The maximum gap near the Fermi level of point defects in crystals that contain molybdenum: finding a suitable crystal

Our task is to find, among 12 point defects in crystals that contain molybdenum, a crystal whose maximum gap near the Fermi level equals 1.01 eV within 0.10 eV. Calculations with PBEsol in the unnamed code are carried out for one candidate at a time.

Earlier work has established the change in volume per atom of all candidates. The values are as follows.

```
candidate,crystal structure,defect,change in volume (%)
CaMoO4,I4_1/a,"S-doped, cell of 24 atoms",5.86
CsLiMoO4,F-43m,"Co-doped, cell of 28 atoms",0.90
WMoO6,P2_1,"Ta-doped, cell of 32 atoms",1.83
Ba3SrMo4O16,P1,"N-doped, cell of 48 atoms",0.23
MoO3,P2_1/c,"La-doped, cell of 32 atoms",9.00
ZnMoO4,P2/c,"P-doped, cell of 48 atoms",2.67
BaMoO4,I4_1/a,"W-doped, cell of 24 atoms",0.12
MoPbO4,I4_1/a,"W-doped, cell of 24 atoms",0.18
AgMo2BiO8,I-4,"V-doped, cell of 24 atoms",-2.74
SrMoO4,I4_1/a,"Ta-doped, cell of 24 atoms",0.03
MoBi6O12,R-3,"S-doped, cell of 38 atoms",4.67
Sr3MoO6,P2_1/c,"S-doped, cell of 40 atoms",2.09
```

Since earlier results for point defects in crystals that contain molybdenum show that a larger change in volume per atom mostly accompanies a smaller maximum gap near the Fermi level, we let the change in volume per atom guide the choice.

1. For W-doped BaMoO4, the first candidate, the maximum gap near the Fermi level is found to be 4.09 eV.
2. The value lies above the target, which points to a crystal with a larger change in volume per atom. For La-doped MoO3, with 9.00 %, the result is 0.99 eV.

This meets the requirement, and the search is complete after two runs.